The elastic constant C12 of crystals of four elements and the search for a target value

Which of 9 crystals of four elements has an elastic constant C12 of 83 GPa, within 4 GPa? The elastic constant C12 is calculated with SevenNet-0 in SevenNet 0.13.0, one candidate at a time.

Earlier calculations give the mean nearest-neighbour distance of each candidate:

| candidate | structure | mean nearest-neighbour distance (Å) |
|---|---|---|
| SrTi2SnO6 | Fm-3m | 2.137 |
| BaNaTa2O6 | P4/mmm | 2.199 |
| BaPbBr2F2 | R-3m | 2.901 |
| AlInAsP | P3m1 | 2.494 |
| Al2Ga3InN6 | P3m1 | 1.951 |
| MgZnCd2O4 | P4/mmm | 2.292 |
| Mg2HfSnO6 | R3 | 2.052 |
| MgCu2SeS2 | P3m1 | 2.297 |
| MgHg5Se3S3 | P3m1 | 2.608 |

Among crystals of four elements, a larger mean nearest-neighbour distance has mostly gone with a lower elastic constant C12 in earlier results, and the choice follows this. AlInAsP comes first and yields 50 GPa. Too low, hence MgZnCd2O4, with mean nearest-neighbour distance 2.292 Å, which is smaller. It gives 127 GPa. By a straight line through the last two results, the target lies at a mean nearest-neighbour distance of about 2.407 Å, so MgCu2SeS2 (2.297 Å) is next: 53 GPa. The search closes without a find. Between 2.292 Å and 2.297 Å, where the results and the guiding rule put the mean nearest-neighbour distance of the wanted crystal, there is no untried candidate. Of all results, the one for MgCu2SeS2 came closest, at 53 GPa.